## Finding a crystal with a target Young's modulus among crystals that contain carbon

This section identifies a crystal among 16 crystals that contain carbon whose Young's modulus equals 116.8 GPa within 10.0 GPa. Each candidate is calculated in turn with PET-MAD-S 1.6 in UPET.

We list the volume per atom of all candidates, taken from earlier calculations, in the table below.

```
candidate            volume per atom (Å³)
Ti3Al2W3C4 (P-3m1)                  12.38
Ta2WMoCN (Pm)                       12.91
TaVC (P3m1)                         12.37
W6C5 (C2/m)                         10.79
HfTaC2 (Pm)                         11.72
Ti2VSiC2 (P6_3mc)                   11.47
HfTi2CN2 (I4mm)                     10.58
ZrNbCN (P3m1)                       11.69
La2CF (R-3m)                        19.78
NbSiGe2Sn2C2 (P3m1)                 18.97
Ta3WC4 (C2/c)                       10.91
NbWPC (Pmma)                        13.28
TiNbCN (P4/mmm)                     10.50
ZrNb3C4 (Pmmm)                      11.66
Ba2Na2CS (P-6m2)                    25.18
Hf3Nb5C8 (Amm2)                     11.62
```

The choice of candidates follows a trend seen in earlier results for crystals that contain carbon. In these, a larger volume per atom usually comes with a lower Young's modulus.

We start with HfTi2CN2 and obtain a Young's modulus of 404.8 GPa. A larger volume per atom should lower the result, so we calculate La2CF, with 19.78 Å³, and find 117.5 GPa. With this result inside the tolerance, the search identifies this crystal and concludes after two runs.